The target is a Fermi velocity of 5.933 ×10⁵ m/s within 0.100 ×10⁵ m/s. Candidates are 9 crystals with the zinc-blende structure that contain selenium, calculated successively with PBEsol in VASP 6.6.1. The mean atomic mass, already known, is listed for each candidate:

```json
[
  {"candidate": "PdSe", "mean atomic mass (u)": 92.70},
  {"candidate": "NiSe", "mean atomic mass (u)": 68.83},
  {"candidate": "MnSe", "mean atomic mass (u)": 66.95},
  {"candidate": "PtSe", "mean atomic mass (u)": 137.03},
  {"candidate": "CuSe", "mean atomic mass (u)": 71.26},
  {"candidate": "AgSe", "mean atomic mass (u)": 93.42},
  {"candidate": "CrSe", "mean atomic mass (u)": 65.48},
  {"candidate": "GaSe", "mean atomic mass (u)": 74.35},
  {"candidate": "LuSe", "mean atomic mass (u)": 126.97}
]
```

Earlier results show that crystals with the zinc-blende structure that contain selenium with a higher mean atomic mass mostly have a higher Fermi velocity. The selection follows this trend.

The first candidate, GaSe, gives 4.031 ×10⁵ m/s.

The value is too low. AgSe, with a higher mean atomic mass (93.42 u), gives 5.253 ×10⁵ m/s.

The result falls short of the target. Next is LuSe, with a higher mean atomic mass of 126.97 u, which yields 5.996 ×10⁵ m/s.

With this result, the crystal matching 5.933 ×10⁵ m/s is found.